Target: mean nearest-neighbour distance of Re2WMoO12 (P4mm) equal to 1.8898 Å within 0.0010 Å, varying biaxial strain in the (001) plane. Method CHGNet 0.3.0, code the chgnet package. Only -0.8, 0, +0.8 and +1.6 % can be run, and nothing in between.

First run, at -0.8 %: 1.8856 Å. The last value is too low, and stretching a crystal usually moves its atoms apart. The next setting is therefore +0.8 %, with a result of 1.9007 Å. Fitting a line through the last two results puts the target near -0.35 %. I ran the nearest setting, 0 %: 1.8928 Å. Result: no match. The neighbouring settings -0.8 % and 0 % straddle 1.8898 Å, and neither is within the tolerance. 0 % is nearest, at 1.8928 Å, and a linear estimate between them places the target at about -0.33 %.